This brief looks among 14 crystals of space group P3m1 for one with a minimum direct gap of 2.0 eV, with a tolerance of 0.1 eV. Runs use G0W0@PBE in ABINIT 10.8.3, one candidate at a time. The geometries come from an earlier relaxation with PBEsol.

The mean atomic mass is already known for each candidate, as listed below.

| candidate | mean atomic mass (u) |
|---|---|
| Cd3SeS2 | 80 |
| Mg2HgTe2Se | 97 |
| ScBN2 | 21 |
| Ga2BP3 | 41 |
| YGaInN3 | 53 |
| Ag2ICl | 95 |
| MgZnHgS3 | 64 |
| YAlN2 | 36 |
| Si3Ge | 39 |
| YGaP2 | 55 |
| GaInAsP | 73 |
| CaGaSiH | 35 |
| Zn3Te2S | 81 |
| YAl2N3 | 31 |

Earlier results for crystals of space group P3m1 show that those with a higher mean atomic mass mostly have a smaller minimum direct gap. I use this to guide the choice. First, Cd3SeS2: 1.4 eV. Too low. I pick MgZnHgS3, with a lower mean atomic mass of 64 u, and get 1.6 eV. Drawing a straight line through the last two points, I expect the target at a mean atomic mass of roughly 32 u. I pick YAl2N3 (31 u) and get 3.6 eV. From a straight line through the two latest results, the target lies near a mean atomic mass of 57 u. YGaP2, with 55 u, is closest and gives 1.7 eV. The linear estimate from the last two runs is a mean atomic mass near 51 u. The closest remaining candidate is YGaInN3, at 53 u. It gives 2.0 eV. The result is close enough to 2.0 eV. I take this crystal as the answer.